For Ba2CuO3 (Immm), we look for the biaxial strain in the (001) plane that brings the mean nearest-neighbour distance to 2.1931 Å, allowing a tolerance of 0.0004 Å. Each run is a calculation with SCAN in VASP 6.6.1. We should keep in mind that runs can only be made at the following settings: 0, +1.2, +2.4 and +3.6 %.

The first calculation is done at 0 %. It gives 2.1940 Å. With the first run at one end of the range and its value too high, there is only one direction left to search. +2.4 % comes next and yields 2.1831 Å. With the target between the values at 0 % and +2.4 %, we choose +1.2 %, which sits between them, and get 2.1931 Å. That meets the tolerance, and we can stop after three runs.